**How the share of In replaced by Ag sets the lattice parameter c of GaInS2 (I4/mcm)**

We set out to find which share of In replaced by Ag gives GaInS2 (I4/mcm) a lattice parameter c of 6.062 Å, within 0.008 Å, by calculating with PBEsol in VASP 6.6.1. The choice is limited, as the calculations can be carried out only at 0, 25, 50, 75 and 100 %.

At 25 %, the starting point, the result is 5.920 Å. That is too low, and a single run does not show which way to go, so a second is made at 75 %. It gives 5.990 Å.

That moved in the right direction but fell short, so we go further, to 100 %, and get 6.061 Å. Close enough to the target of 6.062 Å, that result ends the search.

The full sequence of calculations, as described above, is set out in the table below.

```
share replaced (%)  c (Å)
25                  5.920
75                  5.990
100                 6.061
```